# The thickness of a film with (11-20) faces at which IrRu (R-3m) reaches a given surface energy

For IrRu (R-3m), which thickness of a film with (11-20) faces gives a surface energy of 3.17 J/m², within 0.01 J/m²? Each run is an r2SCAN calculation in VASP. Only the following settings are available: 4, 5.4, 6.7 and 8.1 Å.

At 4 Å, the first run gives 3.03 J/m². The first run used a setting at one end of the range. Its result was too low. Only settings on one side remain. The next run uses 5.4 Å and gives 3.11 J/m². Right direction, too short a step. So 6.7 Å is next. Result: 3.13 J/m². Not far enough yet. Continuing in the same direction, the run at 8.1 Å gives 3.17 J/m². This lies within the tolerance. The search ends.

Below is every run from the text above, in the order of calculation.

| thickness (Å) | surface energy (J/m²) |
|---|---|
| 4 | 3.03 |
| 5.4 | 3.11 |
| 6.7 | 3.13 |
| 8.1 | 3.17 |